## Screening films that contain silver for a target work function

Sought is the one among 8 films that contain silver whose work function equals 3.408 eV within 0.050 eV. Each candidate is calculated in turn with vdW-DF-C09 using SIESTA. Earlier calculations give the following values of mean nearest-neighbour distance for the candidates.

| candidate | crystal structure | film | mean nearest-neighbour distance (Å) |
|---|---|---|---|
| TiAlAg2(110) | – | 8 Å, Ti at the surface | 2.74 |
| TiAl2Ag4W(110) | – | 8 Å, W at the surface | 2.69 |
| Ni2Cu2Ag(001) | – | 12 Å, Ag at the surface | 2.46 |
| TiNbAl2Ag4(110) | – | 8 Å, Nb at the surface | 2.72 |
| Ag3O4(010) | P2_1/c | 4.6 Å | 2.05 |
| Li4Cd2CuAg(110) | – | 9 Å, Cu at the surface | 2.64 |
| TiTaAl2Ag4(110) | – | 8 Å, Ta at the surface | 2.69 |
| Li4Cd2AgHg(110) | – | 9 Å, Hg at the surface | 2.81 |

Earlier results for films that contain silver show that those with a larger mean nearest-neighbour distance mostly have a smaller work function. This guides the choice of candidates.

1. A first calculation, for TiAl2Ag4W(110), yields a work function of 4.366 eV.
2. For Li4Cd2AgHg(110), chosen for its larger mean nearest-neighbour distance of 2.81 Å after a result that was too high, the calculation gives 3.290 eV.
3. A straight line through the last two results puts the target at a mean nearest-neighbour distance of about 2.80 Å. Of the candidates left, TiAlAg2(110) comes nearest (2.74 Å), and it gives 4.091 eV.

No untried candidate has a mean nearest-neighbour distance between 2.74 Å and 2.81 Å, which is where the results and the search rule place the wanted crystal. The search therefore stops here. Of the crystals computed, Li4Cd2AgHg(110) came closest, with 3.290 eV.